Calculations with PET-OMat-S, performed in UPET, are used to determine the biaxial strain in the (001) plane at which MgCu2SiS4 (I-42m) attains a mean nearest-neighbour distance of 2.246 Å, to within 0.001 Å. The set of settings at which calculations were possible is limited to 0, +0.75, +1.5 and +2.25 %.

At +1.5 %, the initial run yields 2.243 Å.

The search has so far produced a value that is too low. As stretching a crystal usually moves its atoms apart, the next run is made at +2.25 %, which returns 2.246 Å.

With this result inside the tolerance, the search is complete after two runs.